Here we search for the biaxial strain in the (0001) plane that brings the volume per atom of Cd4TeSeS2 (R3m) to 28.3 Å³ within 0.1 Å³, using Stillinger-Weber in LAMMPS. Keep in mind that runs are possible only at -2, -1, 0, +1 and +2 %.

At 0 %, the starting point, the result is 27.6 Å³. At this point the value is too low. Recall that stretching a crystal usually gives it more volume. Following this, we move to +2 %, which gives 28.4 Å³. This matches the target of 28.3 Å³ within the tolerance, so the search stops after two runs. An interpolation between the runs puts exactly 28.3 Å³ at roughly +1.75 %.